# Finding a target minimum direct gap among films with (100) faces

Goal: a minimum direct gap of 2.6 eV, to within 0.2 eV. The candidates are 17 films with (100) faces. r2SCAN calculations in the unnamed code are run for one at a time. The mean nearest-neighbour distance of every candidate is known from earlier calculations. Here they are.

| candidate | crystal structure | film | mean nearest-neighbour distance (Å) |
|---|---|---|---|
| LaClO(100) | P4/nmm | 8.3 Å | 2.55 |
| Sc2O3(100) | C2/m | 5.6 Å | 2.03 |
| IrSnSe(100) | P2_1/c | 11.8 Å | 2.50 |
| SrBiClO2(100) | Cmcm | 8.5 Å | 2.39 |
| Zn4TeSe2S(100) | I-42m | 14.2 Å | 2.36 |
| HfGeO4(100) | Cmmm | 13.2 Å | 1.90 |
| SnSiO4(100) | I-4 | 7.9 Å | 1.67 |
| CsRbO2(100) | Imm2 | 10.5 Å | 2.16 |
| Al2In2S5O(100) | C2 | 4.5 Å | 2.26 |
| CaZnBiF(100) | P4/nmm | 8.4 Å | 2.45 |
| Sr2MgSb2(100) | Cmc2_1 | 7.1 Å | 2.99 |
| Sr2TiSnO6(100) | I4/m | 11.3 Å | 2.05 |
| Ag2HgSiTe4(100) | I-42m | 12.6 Å | 2.61 |
| ZrHf3O8(100) | Cmmm | 6.8 Å | 1.99 |
| GaAlN2(100) | P-4m2 | 7.9 Å | 1.87 |
| Mg2AlAgS4(100) | I-42m | 8.5 Å | 2.29 |
| TiWO5(100) | Pmn2_1 | 5.7 Å | 1.78 |

A rule from earlier results applies to films with (100) faces. Those with a larger mean nearest-neighbour distance mostly have a smaller minimum direct gap. So the mean nearest-neighbour distance guides the choice. Candidate one is CsRbO2(100). Its calculated minimum direct gap is 1.4 eV. Below target, so the search turns to a smaller mean nearest-neighbour distance. GaAlN2(100) has 1.87 Å and gives 2.6 eV. It meets the tolerance. This crystal is the answer, found after two runs.